Sequential r2SCAN calculations in VASP 6.6.1 are used to identify, among 12 films with (100) faces that contain phosphorus, a crystal with a work function of 5.27 eV within 0.07 eV. The mean nearest-neighbour distance of the candidates, known from previous calculations, is listed below.

```
candidate	crystal structure	film	mean nearest-neighbour distance (Å)
P3N5(100)	Imm2	5.2 Å	1.5634
TaAsP(100)	C2/m	12.0 Å	2.5465
LuCoCuP2(100)	I-4m2	3.8 Å	2.2689
CrP2(100)	C2/m	14.1 Å	2.3011
GaRu2P(100)	P2_1	14.1 Å	2.3281
CoP(100)	Pnma	5.0 Å	2.1631
In3AsP2(100)	I4/mmm	5.9 Å	2.7131
SrSnP(100)	P4/nmm	8.6 Å	2.6310
NiSi2P3(100)	Imm2	5.2 Å	2.2023
NbAsP(100)	C2/m	15.8 Å	2.4586
SrPd2P2(100)	I4/mmm	4.2 Å	2.4346
KNi2Sb2P2(100)	Immm	9.4 Å	2.4441
```

The selection is guided by earlier results for films with (100) faces that contain phosphorus: in these, the work function mostly falls as the mean nearest-neighbour distance rises.

The first calculation, for SrSnP(100), yields 3.29 eV.

The result is too low. Next is a crystal with a smaller mean nearest-neighbour distance: NiSi2P3(100), with 2.2023 Å. It gives 5.20 eV.

This crystal is therefore identified as the one sought, and no further candidates are examined.